### Search over biaxial strain in the (001) plane for a chosen strain normal to the plane of MnHgTe2 (P-4m2)

This search determined the biaxial strain in the (001) plane at which the strain normal to the plane of MnHgTe2 (P-4m2) equalled −2.2 % within 0.2 %, using PBE in VASP. Only the settings -1.5, -0.75, +0.75 and +1.5 % were open to calculation.

At −0.75 %, the starting point, the result was 1.0 %. It was known that a crystal that is stretched in a plane usually gets thinner across it. As the value was too high, +0.75 % was chosen next, and it gave −1.0 %. From the last two runs, a linear estimate placed the target at roughly +1.65 %. The nearest setting available was +1.5 %, which gave −2.1 %. This met the tolerance, and the search stopped after three runs.

Each of the runs described above appears in the table below, in the order in which it was made.

```
strain (%)  normal strain (%)
−0.75                     1.0
0.75                     −1.0
1.5                      −2.1
```